For Al7NiPt2Ru4 (P4mm), the strain along [110] under uniaxial stress giving a transverse strain of −0.6 % (within 0.1 %) is determined by MACE-MPA-0 calculations in MACE. Only the settings -2.4, -1.2, +1.2 and +2.4 % are accessible to the calculations.

Starting at −2.4 %, the result is 0.7 %. Because a crystal that is stretched in one direction usually shrinks across it, a value that is too high points to the next setting, −1.2 %. It gives 0.4 %.

Fitting a straight line to the last two runs puts the target near +2.8 %. At +2.4 %, the nearest available setting, the result is −0.6 %. With the target of −0.6 % met within tolerance, no further run is needed. The search took three runs.